# Tuning the mean nearest-neighbour distance of CaZrI2O2 (P4mm) through the pressure

The question here is which pressure brings the mean nearest-neighbour distance of CaZrI2O2 (P4mm) to 2.522 Å within 0.001 Å, and we address it with MACE-MPA-0+D3(BJ) in MACE 0.3.16. Runs were possible at 0, 0.5, 1 and 2 GPa and at no other settings, which limits the question to these points.

At 2 GPa, the initial run gives 2.507 Å.
The value so far was too low. Because pressure usually brings the atoms closer together, the next run used 1 GPa, which gave 2.517 Å.
A linear estimate from the last two runs points to about 0.50 GPa, so we run at 0.5 GPa, the closest available setting, and obtain 2.522 Å.
The result falls within the tolerance, which ends the search after three runs.